Which of 11 crystals that contain niobium has a formation energy of -1.0846 eV/atom, within 0.0700 eV/atom? The formation energy is calculated with PBEsol in VASP, one candidate at a time. Each candidate's mean nearest-neighbour distance, known from earlier calculations, is given in the following table.

```
candidate    structure  mean nearest-neighbour distance (Å)
Nb2AgBiO6         Pmm2                                2.045
Nb2Se3          P2_1/m                                2.564
KNa2TaNb2O9         Pm                                2.059
YNbSi4          I4/mmm                                2.631
ZrTi2NbSi4        Pmm2                                2.615
NbW2Si5Ge           Cm                                2.622
Nb5Se4            I4/m                                2.615
TaNb4P5          P-6m2                                2.522
TaNb2CN2          Imm2                                2.165
Na4ScNbN4         P2/m                                2.221
TiTaNb2Co8        P3m1                                2.456
```

Earlier results for crystals that contain niobium show that those with a larger mean nearest-neighbour distance mostly have a higher formation energy, and this guides the choice.

For the first candidate, TiTaNb2Co8, the result is -0.2500 eV/atom. TaNb2CN2 follows, as its mean nearest-neighbour distance of 2.165 Å is smaller and the last result was too high. The result is -1.0373 eV/atom. The search is complete, since this crystal's result is within the tolerance.